This search concerns AlGaO3 (R-3) and its band gap. The target is 4.86 eV, with a tolerance of 0.03 eV. The setting to vary is the pressure, and the runs use r2SCAN in VASP. The geometries come from an earlier relaxation with PBE, a separate method. We can run calculations at the following settings only: 0, 4, 8 and 12 GPa.

The first run is at 12 GPa. It gives 5.06 eV. With the starting setting at the edge of what is available and its result above the target, the search can only proceed in one direction. It moves to 8 GPa, where the calculation returns 4.88 eV. The result lies within the tolerance. The search took two runs in total.